From 11 crystals that contain phosphorus, a crystal with a maximum zone-centre phonon frequency without LO shift of 627 cm⁻¹, within 10 cm⁻¹, was sought. Each candidate was calculated individually with PET-OMat-S in UPET 0.3.1. Values of the bulk modulus from earlier calculations are given for all candidates in the table that follows.

| candidate | structure | bulk modulus (GPa) |
|---|---|---|
| Al5GaSb4P2 | Cm | 55.8 |
| Al2PN | R3m | 110.2 |
| CdPbP2 | I-42d | 47.9 |
| Al5As3P2 | Imm2 | 72.5 |
| TaGaCd2P4 | Pmm2 | 62.4 |
| Al3AsP2 | P3m1 | 76.6 |
| AlGa2P3 | Imm2 | 77.2 |
| B2PN | R3m | 216.1 |
| Al8As5P3 | Amm2 | 72.2 |
| Al5As4P | Imm2 | 70.2 |
| Ba2Pd4Sb3P | P4mm | 49.5 |

For crystals that contain phosphorus, previous results indicated that a higher bulk modulus was mostly accompanied by a higher maximum zone-centre phonon frequency without LO shift. This trend was used to choose the next candidate.

The search began with Al5As3P2, which gave 424 cm⁻¹. The result was too low, so a crystal with a higher bulk modulus was chosen next: AlGa2P3, with a bulk modulus of 77.2 GPa. It gave 425 cm⁻¹. The value was below the target. A crystal with a higher bulk modulus, Al2PN at 110.2 GPa, was calculated next and yielded 633 cm⁻¹. With this result, the crystal that was looked for had been found.